In this example we want to find the biaxial strain in the (0001) plane at which the density of states near the Fermi level of CoO (R-3m) comes to 0.91 states/eV per atom, within 0.01 states/eV per atom. We answer this with calculations using LDA (VWN) in FLEUR. For these calculations we started from crystal structures that had been relaxed with PBEsol. Only -1, -0.5, 0, +0.5 and +1 % are available as settings for the runs, and any answer must be chosen from among them.

We begin with a first run at 0 %, which gives 0.87 states/eV per atom. The value falls short of the target, but we need a second point to see the trend. At -1 % we obtain 0.82 states/eV per atom.

A straight line through the last two runs reaches the target at about +0.80 %. The nearest setting available is +1 %, and it gives 0.91 states/eV per atom. That result is close enough to the target, 0.91 states/eV per atom, and the search ends after three runs.

It helps to see the runs side by side, so the table that follows collects them in the order we ran them.

```
strain (%),DOS within 0.4 eV of the Fermi level (states/eV per atom)
0,0.87
-1,0.82
1,0.91
```